The task is to find, among 11 crystals of space group Amm2, a crystal whose electronic permittivity is 4.59, allowing a deviation of 0.05. We calculate the candidates one after another with PBE in VASP.

We start from earlier calculations, which provide the minimum direct gap of each candidate. The following table summarizes them.

| candidate | minimum direct gap (eV) |
|---|---|
| Sr2TiPbO6 | 1.69 |
| Mg2ZrTiO6 | 3.10 |
| BaSrZr2O6 | 3.52 |
| NaTaO3 | 3.11 |
| SnPN3 | 1.36 |
| KTaO3 | 2.83 |
| LiTaO3 | 3.62 |
| PbTiO3 | 2.61 |
| CaZn3S4 | 1.98 |
| RbTaO3 | 3.07 |
| SnPbO3 | 1.81 |

Among crystals of space group Amm2, a larger minimum direct gap has mostly gone together with a lower electronic permittivity in earlier results. This helps us decide which candidate to try next. A first calculation is made for NaTaO3. The result is 5.09. Because this is too high, the next run is for LiTaO3, a crystal with a larger minimum direct gap (3.62 eV). It yields 4.58. Since the value lies within the tolerance, this is the crystal we set out to find. In total the search required two runs.